Screening crystals of space group R3m that contain arsenic for a given volume per atom

Target: a volume per atom of 27.3 Å³, within 0.2 Å³, among 11 crystals of space group R3m that contain arsenic. Candidates are computed one by one using PBEsol in Quantum ESPRESSO 7.5.

Listed below is the mean atomic mass of each candidate, already known:

| candidate | mean atomic mass (u) |
|---|---|
| Al2AsP | 40 |
| K3Li3AsP | 31 |
| Al3In2Sb2As3 | 78 |
| Al3Ga2As3P2 | 51 |
| In4CdAs4S | 90 |
| Al3GaAs2P2 | 45 |
| In2AsN | 80 |
| In4As3P | 89 |
| In7Sb3As4 | 105 |
| Ga4CdAs4S | 72 |
| Al4CdAs4S | 55 |

Earlier results show that, for crystals of space group R3m that contain arsenic, the volume per atom is mostly larger when the mean atomic mass is higher. This guides which candidate comes next.

We start with Al2AsP, which gives 21.6 Å³. Since the value is too low, we pick In2AsN with its higher mean atomic mass (80 u) and obtain 21.2 Å³. Contrary to the rule of thumb, In2AsN moved the result away from the target. The mean atomic mass alone does not decide, and the search continues. Since the value is too low, we pick In7Sb3As4 with its higher mean atomic mass (105 u) and obtain 31.0 Å³. A linear estimate from the last two results points to a mean atomic mass near 96 u, so we take In4CdAs4S (90 u), the nearest remaining, and get 27.6 Å³. From a straight line through the last two points, the mean atomic mass should be near 89 u. We choose In4As3P, with 89 u, and obtain 27.5 Å³. That is within tolerance. This crystal is the one looked for, and the search ends.